Exercise: at which strain along [11-20] under uniaxial stress does the density of Hf5Al2C3 (R-3m) reach 10.58 g/cm³, within 0.01 g/cm³? We answer this with calculations using PET-OMAD-S in UPET 0.3.1. Calculations are available only at -3.6, -2.4, -1.2 and 0 %.

We start at 0 %. The result is 10.51 g/cm³. The value so far is too low. We know that stretching a crystal usually lowers its density. So the next setting is −1.2 %, on the side this points to. It gives 10.58 g/cm³. This value is close enough to the target of 10.58 g/cm³. The search stops here.